# Selecting one of the crystals that contain oxygen by its longitudinal speed of sound

With PBEsol in VASP 6.6.1, 10 crystals that contain oxygen are calculated one at a time until a longitudinal speed of sound within 0.100 km/s of 8.115 km/s is found.

The volume per atom of each candidate is known from earlier calculations and is listed below.

```
candidate          volume per atom (Å³)
Sr3ZnO4 (Pm-3m)                  15.444
LaMgNO (P4/mmm)                  15.070
MgZnAl4O8 (F-43m)                 9.495
CdAs2O6 (P-31m)                  11.203
Zn2Al3GaO8 (R-3m)                 9.712
CsNO3 (R3m)                      20.453
CuBO2 (I-42d)                     7.979
ScGaO3 (R32)                     10.680
Ba2NbO4 (I4/mmm)                 15.694
Ba2CaWO6 (I4/m)                  14.603
```

Among crystals that contain oxygen, earlier calculations indicate that a larger volume per atom usually goes with a lower longitudinal speed of sound, and the search is guided accordingly.

The first candidate is CsNO3, and its longitudinal speed of sound comes out at 2.438 km/s. Too low. Moving to a smaller volume per atom, the search takes MgZnAl4O8, whose volume per atom is 9.495 Å³, and obtains 9.043 km/s. Linear estimate from the last two results: a volume per atom of about 11.035 Å³. The closest candidate left is CdAs2O6, at 11.203 Å³, which gives 6.254 km/s. On a linear estimate the target corresponds to a volume per atom of about 10.063 Å³. Among those left, Zn2Al3GaO8 lies closest with 9.712 Å³. Its result is 8.106 km/s. The crystal sought has thus been found, and the search is complete.